A search is made among 11 crystals of space group P4/nmm for a density of 5.794 g/cm³, within 0.200 g/cm³. One candidate at a time is calculated, with CHGNet 0.3.0 in the chgnet package. The candidates, with their known mean atomic mass:

| candidate | mean atomic mass (u) |
|---|---|
| NaMnSb | 67 |
| MnPbAsF | 89 |
| AgPd | 107 |
| YPt2Si2 | 107 |
| MoO3 | 36 |
| TiPbN2 | 71 |
| SrCuTeF | 74 |
| EuZn2Ge2 | 86 |
| ScAlN2 | 25 |
| SrMnSn | 87 |
| Pb2TeS | 144 |

The choice was guided by earlier results for crystals of space group P4/nmm: where the mean atomic mass is higher, the density is mostly higher as well.

1. A first calculation, for AgPd, gives 10.724 g/cm³.
2. Too high. Next comes MoO3, whose mean atomic mass is lower (36 u). Result: 3.989 g/cm³.
3. From a straight line through the two latest results, a mean atomic mass of about 55 u is expected to meet the target. NaMnSb, with 67 u, is nearest among the remaining ones. Result: 4.561 g/cm³.
4. Below target, so the next candidate has a higher mean atomic mass: EuZn2Ge2 at 86 u, giving 7.088 g/cm³.
5. The last two results, joined by a straight line, point to a mean atomic mass of about 76 u. Nearest among those left is SrCuTeF (74 u), which gives 5.720 g/cm³.

This crystal meets the target. The search was completed in five runs.